Among 10 crystals of space group R-3 that contain oxygen, one with a density of 8.842 g/cm³ is wanted, to within 0.100 g/cm³. The density is obtained for each candidate in turn with HSE06, using the unnamed code. Each candidate is listed below together with its mean atomic mass, which is already known.

| candidate | mean atomic mass (u) |
|---|---|
| La2MgHfO6 | 58 |
| ZnSnO3 | 46 |
| Sc6TeO12 | 31 |
| La2MgMnO6 | 45 |
| CaTiO3 | 27 |
| MgHfO3 | 50 |
| La2AlInO6 | 52 |
| CdPbO3 | 74 |
| CaGeO3 | 32 |
| ZnSiO3 | 28 |

In earlier results for crystals of space group R-3 that contain oxygen, a higher density was mostly found where the mean atomic mass was higher. This relation, limited to crystals of space group R-3 that contain oxygen, is used to select candidates. First, La2MgMnO6 is calculated, giving a density of 6.505 g/cm³. The value is too low. A crystal with a higher mean atomic mass is taken next, CdPbO3 (74 u), and gives 8.773 g/cm³. Being within the tolerance, this crystal satisfies the search, and no further candidates are examined.